I looked among 14 crystals of space group R3m for a density of 3.359 g/cm³, within 0.400 g/cm³. The density was calculated for one candidate after another, with PBEsol in VASP 6.6.1.

I already had the mean atomic mass for each candidate, as given below.

```
candidate    mean atomic mass (u)
Li3AgPCl                     32.5
HfSiCN                       58.1
AlIn3As3P                    78.4
Si7Ge3                       41.4
CuRh2N2Cl2                   52.6
Li2Sc2Te3Se                  70.7
Ag3Au3Sb2                   144.8
Cs3LuBr3Cl3                  92.0
CaTi2PbO6                    43.9
Pt3Sn2IN                    137.7
RbK3ZnP2                     47.2
InAgAu                      139.9
AlGaIn3P5                    59.6
K2SeI3Br3                    86.4
```

Among crystals of space group R3m, earlier results show that those with a higher mean atomic mass mostly have a higher density. I used this to guide the choice.

A first run for CuRh2N2Cl2 gives 6.383 g/cm³.

Since the result is too high, the next candidate has a lower mean atomic mass. I chose Li3AgPCl (32.5 u), which gives 2.756 g/cm³.

A straight line through the last two results puts the target at a mean atomic mass of about 35.8 u. Of the remaining candidates, Si7Ge3 comes nearest, at 41.4 u. It gives 3.309 g/cm³.

This crystal meets the target of 3.359 g/cm³, and I ended the search here.